This search goes through 10 crystals of space group P4/mmm that contain palladium to find a product of resistivity and mean free path of 5.922 ×10⁻¹⁶ Ω m², within 0.300 ×10⁻¹⁶ Ω m². One candidate is calculated at a time, using PBEsol in VASP.

For each candidate, the Fermi velocity is already known from previous calculations. The table lists these values.

| candidate | mean Fermi velocity (×10⁵ m/s) |
|---|---|
| In2Pd | 9.77 |
| PdPt3 | 3.28 |
| Co2NiPd | 2.76 |
| FePd3 | 4.54 |
| PdRu | 4.10 |
| AuPd | 5.06 |
| CoPd | 3.23 |
| AlCuPd2 | 7.12 |
| Ni3Pd | 2.38 |
| Pd2SiGe | 6.63 |

The search relies on a trend seen in earlier results for crystals of space group P4/mmm that contain palladium. Those with a higher Fermi velocity mostly have a larger product of resistivity and mean free path.

For a start, Ni3Pd is taken. Its product of resistivity and mean free path is 5.351 ×10⁻¹⁶ Ω m². Too low. The search moves to a higher Fermi velocity and takes Co2NiPd (2.76 ×10⁵ m/s). Its result is 5.864 ×10⁻¹⁶ Ω m². That settles it: this is the crystal that was looked for.